We want to find the pressure at which CoMo2 (fluorite) has a density of 9.31 g/cm³, within 0.03 g/cm³. The runs are done with PET-OMAD-S in UPET. Keep in mind that calculations are available only at 0, 1.5, 3 and 6 GPa, so the answer has to be one of these settings.

A first run at 0 GPa gives 9.10 g/cm³. So far the result is too low. Recall that pressure raises the density. Following that, we try 3 GPa next and obtain 9.24 g/cm³. Since the last step helped but did not reach the target, we push on to 6 GPa and get 9.37 g/cm³. Neither 3 GPa nor 6 GPa gives a result within the tolerance, although the target of 9.31 g/cm³ lies between them and they are adjacent settings. The closest result is the one for 6 GPa, namely 9.37 g/cm³. A straight-line estimate between the two places the target at about 4.6 GPa.